Finding the strain along [1-100] under uniaxial stress that gives Zn5Cd3S8 (P3m1) a target volume per atom

The target is a volume per atom of 21.74 Å³ for Zn5Cd3S8 (P3m1), with a tolerance of 0.01 Å³. We vary the strain along [1-100] under uniaxial stress and compute each setting with r2SCAN in VASP. The setup permits runs at 0, +1, +2 and +3 %. No intermediate or further settings enter the calculation.

We start at +2 % and obtain 21.83 Å³. The current value is too high. Since stretching a crystal usually gives it more volume, the search moves to +1 %, which gives 21.74 Å³. The value falls within the tolerance. We stop the search.